Finding the strain along [001] under uniaxial stress that gives GaAlAs2 (P-4m2) the wanted mean nearest-neighbour distance

At which strain along [001] under uniaxial stress does the mean nearest-neighbour distance of GaAlAs2 (P-4m2) reach 2.4914 Å, within 0.0005 Å? I answer this question with PET-OMat-S calculations in UPET. For this question, I am limited to -1, 0, +1 and +2 %.

I start with a run at 0 % and obtain 2.4841 Å. My result is too low at this point. Since stretching a crystal usually moves its atoms apart, the next setting should be +1 %. It gives 2.4875 Å. If I draw a straight line through the last two results, it meets the target near +2.1 %. I run the closest available setting, +2 %, and obtain 2.4912 Å. That is close enough to the target of 2.4914 Å, and I stop after three runs.